**Finding the biaxial strain in its plane that gives NbSe2 (single layer) a chosen mean nearest-neighbour distance**

Calculations with r2SCAN in GPAW 26.7.0 determine the biaxial strain in its plane that brings the mean nearest-neighbour distance of NbSe2 (single layer) to 2.609 Å within 0.001 Å. The available settings are limited to -0.5, 0, +0.5 and +1 %.

Starting at 0 %, the result is 2.604 Å. It is known that stretching a crystal usually moves its atoms apart. With the value too low, this favours +1 %, which gives 2.613 Å. By a straight line through the last two runs, the target lies at about +0.56 %. Run at +0.5 %, the nearest available: 2.608 Å. The search is complete after three runs, as this result lies within tolerance.